The question here is at which biaxial strain in the (001) plane the density of MoAs (Pnma) reaches 8.750 g/cm³, within 0.020 g/cm³. I answered it with PBEsol calculations in the unnamed plane-wave code. I could run the calculations only at the following settings: -2, -1, 0, +1 and +2 %.

I began at 0 %, which gave 8.947 g/cm³. It is known that stretching a crystal usually lowers its density. Because the current value was too high, this pointed to +1 % as the next setting, and the run there gave 8.849 g/cm³. A straight line through the last two runs reaches the target at about +2.0 %. The nearest available setting is +2 %, and it gave 8.754 g/cm³. Since this value lies within the tolerance, no further runs were needed, and the search took three runs in total.